Matching a prescribed band gap within a set of films that contain indium

Among 13 films that contain indium, we search for one with a band gap of 0.586 eV within 0.090 eV. Candidates are computed one by one using r2SCAN in VASP 6.6.1. From earlier calculations, the mean nearest-neighbour distance of every candidate is already known and is given in the following table.

```
candidate         crystal structure    film  mean nearest-neighbour distance (Å)
In3Sb2As(010)                  Imm2  13.5 Å                                2.711
Al2InSbAs2(100)                Imm2   8.4 Å                                2.507
InN(10-10)                 wurtzite   9.2 Å                                2.099
LiInSe2(010)                 Pna2_1  12.6 Å                                2.533
InAlN2(11-20)                   R3m   9.9 Å                                1.915
LaInO(100)                   P4/nmm   6.1 Å                                2.540
AlGa3InP5(11-20)                R3m   3.9 Å                                2.303
AlInAs2(11-20)                 P3m1   8.3 Å                                2.482
YIn3(111)                Cu3Au type   7.9 Å                                3.191
In3Pd2(11-20)                 P-3m1   4.5 Å                                2.787
AlInP2(100)                   P-4m2  14.0 Å                                2.422
InNi(110)                 CsCl type   6.6 Å                                2.643
AlInAsP(100)                 Pmn2_1  10.2 Å                                2.414
```

Within films that contain indium, previous results link a larger mean nearest-neighbour distance mostly to a smaller band gap. The next candidate is chosen with this in mind.

The calculation for AlInAsP(100) comes first and returns 1.427 eV. Next is In3Sb2As(010), whose mean nearest-neighbour distance of 2.711 Å is larger. Its result is 0.584 eV. Since this agrees with the target of 0.586 eV, the search ends with this crystal.